## Determination of the pressure at which Si5SnC6 (P3m1) attains a specified minimum direct gap

Calculations with PBEsol in GPAW are carried out at several values of the pressure until the minimum direct gap of Si5SnC6 (P3m1) lies within 0.004 eV of 2.439 eV. Calculations are available at the following settings only: 0, 5, 10 and 15 GPa.

Starting at 0 GPa, one obtains 2.465 eV.

At the extreme setting used first, the value was too high. This leaves only the settings on one side to be tried. The run at 10 GPa gives 2.409 eV.

The straight line through the two most recent results meets the target at about 4.6 GPa. The nearest possible setting is 5 GPa, and it gives 2.437 eV.

That result lies within the tolerance, and the search is complete.

The following table gives every run, in the sequence in which it was performed.

| pressure (GPa) | minimum direct gap (eV) |
|---|---|
| 0 | 2.465 |
| 10 | 2.409 |
| 5 | 2.437 |